# How I found the share of Ge replaced by Sn for a chosen mean nearest-neighbour distance in SiGe (Pm)

At what share of Ge replaced by Sn does SiGe (Pm) reach a mean nearest-neighbour distance of 2.476 Å, within 0.006 Å? I worked it out with PBEsol calculations in CP2K. Runs are only possible at 0, 25, 50, 75 and 100 %, so I'll stick to those.

At 25 % the first calculation gives 2.423 Å.

This is below the target, but one run isn't enough to know where to go, so the second run was at 50 %, giving 2.450 Å.

Linearly, the last two runs point to about 74 %. I used 75 %, the nearest available setting, which comes out at 2.474 Å.

This is close enough to 2.476 Å, so no further runs were needed.